The task is to find which of 14 sheets that contain selenium has an electron affinity of 4.06 eV, within 0.07 eV. We calculate the electron affinity one candidate at a time with r2SCAN+rVV10 in the unnamed code.

Earlier calculations give the mean nearest-neighbour distance of each candidate, as listed below.

| candidate | form | mean nearest-neighbour distance (Å) |
|---|---|---|
| Ag2WSe4 | single layer | 2.437 |
| ZrSeS | single layer | 2.607 |
| HfSe2 | single layer | 2.669 |
| PbSeO3 | 2 layers | 1.830 |
| SnSeS | single layer | 2.626 |
| MoSeS | single layer | 2.441 |
| WMoSe4 | single layer | 2.526 |
| ZrTiSnSe6 | single layer | 2.604 |
| In2Se3 | 2 layers | 2.622 |
| Sn3Se3S | single layer | 2.642 |
| Mo3Se2S4 | single layer | 2.429 |
| InSe | turned 180°, Se over In | 2.643 |
| Hf3SnSe2S6 | single layer | 2.567 |
| MoSe2 | 2 layers | 2.527 |

The choice draws on earlier results for sheets that contain selenium: where the mean nearest-neighbour distance is larger, the electron affinity is mostly larger as well.

1. We start with InSe, which gives 4.42 eV.
2. That is too high, so the next candidate has a smaller mean nearest-neighbour distance: MoSe2, at 2.527 Å. It gives 4.02 eV.

This crystal satisfies the target of 4.06 eV within the tolerance, and the search closes after two runs.